The aim was to find the biaxial strain in the (100) plane that brings the minimum direct gap of TiO2 (Pbca) to 2.49 eV, within 0.01 eV. The calculations used PBE in ABINIT. Calculations are available only at -1.5, 0, +1.5 and +3 %.

The initial run at +3 % resulted in 2.60 eV. Starting at the limit of the range, the first run gave too high a value. The remaining settings all lie on one side of it. Of these, +1.5 % comes next. Its run gives 2.48 eV.

This meets the tolerance. In total, the search required two runs. Interpolating between the runs, exactly 2.49 eV would be reached at about +1.63 %.